The question is at which biaxial strain in the (0001) plane the volume per atom of CaCN2 (R-3m) reaches 14.27 Å³, within 0.03 Å³. Calculations with PET-OMAD-S in UPET answer it. Only the settings -0.8, 0, +0.8 and +1.6 % are available for runs.

At -0.8 % the result is 14.10 Å³. The value so far is too low. It is known that stretching a crystal usually gives it more volume. The next setting is chosen on the side this points to. That setting is +0.8 %. It gives 14.44 Å³. The last two runs define a straight line. It meets the target at about 0.00 %. At 0 %, the nearest setting, the value is 14.27 Å³. This lies within the tolerance, and the search ends.

All runs described above appear in the following table. They are given in the order of execution.

```json
[
  {"strain (%)": -0.8, "volume per atom (Å³)": 14.10},
  {"strain (%)": 0.8, "volume per atom (Å³)": 14.44},
  {"strain (%)": 0, "volume per atom (Å³)": 14.27}
]
```